Finding the strain along [100] under uniaxial stress that gives ScBiO3 (Pnma) a wanted volume per atom

The question is which strain along [100] under uniaxial stress gives ScBiO3 (Pnma) a volume per atom of 12.868 Å³, allowing a deviation of 0.010 Å³. I answer it with VASP, at the PBEsol level. The available settings are limited to -3, -1.5, 0, +1.5 and +3 %. No other settings can be run.

A first calculation at -3 % yields 12.807 Å³. Because stretching a crystal usually gives it more volume, a value that is too low tells me which side to search. I choose 0 % and obtain 12.939 Å³. On a straight line through the last two runs the target lies at about -1.6 %, so I go to -1.5 %, the nearest setting on offer. It gives 12.872 Å³. With this value inside the tolerance, the search is complete after three runs.